## Looking through crystals that contain gallium for the right maximum zone-centre phonon frequency without LO shift

Using UPET 0.3.1 with PET-OMat-S+D3(BJ), I went through 15 crystals that contain gallium one at a time to find one with a maximum zone-centre phonon frequency without LO shift of 441.78 cm⁻¹, within 10.00 cm⁻¹. Earlier calculations give the bulk modulus of every candidate, listed below.

| candidate | bulk modulus (GPa) |
|---|---|
| Ga8Se5S3 (P3m1) | 32.7 |
| GaTlS2 (P-6m2) | 31.6 |
| YAlGa2N4 (I-4) | 158.0 |
| YScGa2N4 (I-4) | 141.5 |
| AlGa2As2P (Imm2) | 73.4 |
| AlGa4In2N7 (Imm2) | 161.6 |
| GaIn4AsP4 (Cm) | 64.4 |
| Sc2GaIn2N5 (Cm) | 184.6 |
| Ga2In2Se3S (Cm) | 29.4 |
| AlGa2AsP2 (Cm) | 78.3 |
| Ga2InSe3 (Cm) | 29.4 |
| GaIn5P6 (P-4m2) | 67.2 |
| Sc5GaInN7 (Cm) | 199.6 |
| Ga4In3Sb7 (R3m) | 43.4 |
| LiGaC (half-Heusler) | 118.6 |

The choice leans on earlier results for crystals that contain gallium, where a higher bulk modulus has mostly meant a higher maximum zone-centre phonon frequency without LO shift.

I started with YAlGa2N4, which gives a maximum zone-centre phonon frequency without LO shift of 640.47 cm⁻¹. That's too high, so next is a crystal with a lower bulk modulus: AlGa2AsP2, at 78.3 GPa. It gives 438.12 cm⁻¹. This crystal fits the target of 441.78 cm⁻¹. The search ends here.